The aim was to find the share of O replaced by Se at which CaO (rock salt) attained a Debye temperature of 515.5 K within 20.0 K. Calculations were performed with PET-OMAD-S in UPET 0.3.1. Only the settings 0, 25, 75 and 100 % were available for the calculations.

The first run, at 100 %, gave 322.8 K. With the first result too low at an end of the available range, all remaining candidates lay on a single side. 25 % was tried next and gave 521.0 K.

This value fell within the tolerance, so the search was concluded after two runs. Interpolated between the runs, the value of 515.5 K corresponded to a setting of about 27.1 %.